**A search over crystals that contain niobium for a given formation energy**

We search 12 crystals that contain niobium for one whose formation energy equals 0.1921 eV/atom within 0.0200 eV/atom. Each candidate requires a calculation with revPBE, carried out in the unnamed plane-wave code.

The mean nearest-neighbour distance of each candidate is known from earlier calculations and is listed in the following table.

```
candidate,mean nearest-neighbour distance (Å)
NbAu7 (Im-3m),2.879
HfNb2Si6 (C222),2.616
NbWMo (P3m1),2.781
NbAlMo (P3m1),2.750
NbAl2Ir (I-4m2),2.754
TaNbO5 (P2/m),1.866
NbCrC2 (P4/mmm),2.171
NbRuMo (P3m1),2.726
NbCrMo (P3m1),2.694
Nb2CrSi6 (C222),2.529
NbAl2Co (I-4m2),2.726
NbAl2Ni (I-4m2),2.703
```

For crystals that contain niobium, earlier results indicate that a larger mean nearest-neighbour distance mostly goes with a higher formation energy, and the choice of candidates is guided by this.

We begin with NbAl2Co, which gives −0.2233 eV/atom. This is too low, so a crystal with a larger mean nearest-neighbour distance is chosen next: NbAu7, with a mean nearest-neighbour distance of 2.879 Å. It gives 0.1827 eV/atom. The result falls within the tolerance, and the search among the crystals stops here after two runs.